We look for a maximum zone-centre phonon frequency without LO shift of 222 cm⁻¹, within 5 cm⁻¹, among 14 crystals of the NiAs type. Each candidate is calculated separately. The method is PET-OMat-S, the program UPET.

Earlier calculations give the volume per atom of each candidate. The table below lists them.

```
candidate,volume per atom (Å³)
RhSn,19.613
NiSe,15.393
PbSe,30.489
PtAs,18.280
PbS,27.439
ZnCo,12.252
MoN,10.043
PbTe,36.028
InAs,24.117
GaAs,19.684
PdSn,20.720
PtBi,23.605
NiSb,17.482
BaS,33.854
```

The volume per atom helps us here. In earlier results for crystals of the NiAs type, crystals with a larger volume per atom mostly had a lower maximum zone-centre phonon frequency without LO shift.

We start with ZnCo. The result is 267 cm⁻¹. The value is above the target. Next comes NiSe, whose volume per atom is larger at 15.393 Å³. The result is 221 cm⁻¹. This crystal meets the target of 222 cm⁻¹. The search ends after two runs.